Using rev-vdW-DF2 in Quantum ESPRESSO 7.5, we look for the biaxial strain in the (001) plane that gives Tl2ICl (Amm2) a volume per atom of 34.2 Å³, within 0.1 Å³. Calculations are available only at the following settings: -2.4, -1.6, -0.8 and 0 %.

The search starts at 0 %, where the calculation gives 35.5 Å³. The value so far is too high. Since stretching a crystal usually gives it more volume, the next setting lies on the side that corrects this, and it is -1.6 %. It gives 34.6 Å³.

The last two runs, joined by a straight line, point to roughly -2.31 %. At -2.4 %, the nearest available setting, the result is 34.2 Å³. This lies within the tolerance of the target, so the search ends after three runs.